The aim was to find the biaxial strain in the (010) plane at which the mean nearest-neighbour distance of Co2CS (Pmn2_1) reached 1.9601 Å, within 0.0006 Å. Calculations with PBE in VASP were used. Runs were possible only at -1.5, -1, -0.5 and 0 %.

The first run, at -1.5 %, gave 1.9561 Å. The value so far was too low. Since stretching a crystal usually moves its atoms apart, the next run used -1 %, which gave 1.9584 Å. A straight line through the last two runs reached the target at about -0.63 %. The nearest available setting, -0.5 %, gave 1.9613 Å. No setting met the tolerance. The target of 1.9601 Å lay between the results for -1 % and -0.5 %, two neighbouring settings, but neither result came within the tolerance. The closest was -0.5 %, at 1.9613 Å. A linear interpolation between the two results reached the target at about -0.71 %.